Among 10 crystals that contain aluminium, we are looking for one whose maximum zone-centre phonon frequency without LO shift is 299.99 cm⁻¹, to within 20.00 cm⁻¹. Each candidate is calculated in turn with r2SCAN in VASP.

Earlier calculations provide the mean nearest-neighbour distance of every candidate, as listed here.

```json
[
  {"candidate": "SrAlSn", "structure": "P6_3/mmc", "mean nearest-neighbour distance (Å)": 2.949},
  {"candidate": "MgAl4CdO8", "structure": "F-43m", "mean nearest-neighbour distance (Å)": 1.938},
  {"candidate": "YAlN2", "structure": "I4_1/amd", "mean nearest-neighbour distance (Å)": 2.038},
  {"candidate": "AlInAsP", "structure": "P3m1", "mean nearest-neighbour distance (Å)": 2.438},
  {"candidate": "Al2GaB2As5", "structure": "Imm2", "mean nearest-neighbour distance (Å)": 2.289},
  {"candidate": "Al4Sb3N", "structure": "P-43m", "mean nearest-neighbour distance (Å)": 2.251},
  {"candidate": "AlGaB2N4", "structure": "R3m", "mean nearest-neighbour distance (Å)": 1.663},
  {"candidate": "Th3Al2", "structure": "P4/mbm", "mean nearest-neighbour distance (Å)": 3.033},
  {"candidate": "GaAl3N4", "structure": "P-43m", "mean nearest-neighbour distance (Å)": 1.899},
  {"candidate": "AlFe3", "structure": "Fm-3m", "mean nearest-neighbour distance (Å)": 2.503}
]
```

Among crystals that contain aluminium, a larger mean nearest-neighbour distance usually goes with a lower maximum zone-centre phonon frequency without LO shift, according to earlier results. This helps us decide which candidate to try next.

First up is Al4Sb3N. Its maximum zone-centre phonon frequency without LO shift is 475.42 cm⁻¹. The result is above the target. We therefore move to a larger mean nearest-neighbour distance and try AlFe3 (2.503 Å), which gives 354.93 cm⁻¹. That is too high, so next we take a crystal with a larger mean nearest-neighbour distance: SrAlSn, whose mean nearest-neighbour distance is 2.949 Å. It gives 290.64 cm⁻¹. With that, this crystal meets the target of 299.99 cm⁻¹, and no further candidates need checking.